In this search, the setting that changes is the biaxial strain in the (001) plane, and the goal is a volume per atom of 22.273 Å³ for Al2GaAsP2 (Cm), within 0.040 Å³. All runs use SevenNet-0 in SevenNet 0.13.0. It helps to keep in mind that the calculations cover just 0, +1, +2 and +3 %, and nothing beyond these settings.

At 0 %, the starting point, the result is 21.699 Å³.

It is known that stretching a crystal usually gives it more volume. Because the result obtained so far is too low, the next run uses +1 %, and it yields 21.971 Å³.

Drawing a straight line through the two most recent results points to about +2.1 %. We take the closest setting, +2 %, and get 22.247 Å³.

That result lies within the tolerance, and the search ends here, after three runs.